The search covers 10 crystals that contain germanium. Its aim is an effective hole mass of 1.88 mₑ, within 0.06 mₑ. Each step is one calculation with PBE in the unnamed plane-wave code.

The table below lists one value per candidate. That value is the band gap, taken from earlier calculations.

| candidate | structure | band gap (eV) |
|---|---|---|
| Si2GeSn3C4 | P1 | 0.6 |
| ScInGe2O7 | C2 | 2.8 |
| SiGe3Sn4N8 | P1 | 1.3 |
| ZrGeO4 | Cmmm | 1.3 |
| Si3Ge2 | C2/m | 0.5 |
| Zr3GeO8 | P2/m | 2.3 |
| ZnGeP2 | I-42d | 1.1 |
| Si5Ge3 | P-43m | 0.5 |
| Si9Ge | R3m | 0.6 |
| Si10GeC | Cm | 0.3 |

This search draws on earlier results for crystals that contain germanium. In those, the effective hole mass was mostly larger when the band gap was larger. The next candidate is chosen accordingly.

For ZrGeO4, the first candidate, the effective hole mass is 1.77 mₑ.

The target is higher. Hence Zr3GeO8 is tried, whose band gap is larger at 2.3 eV. Its value is 1.90 mₑ.

This crystal meets the target of 1.88 mₑ. The search ends here.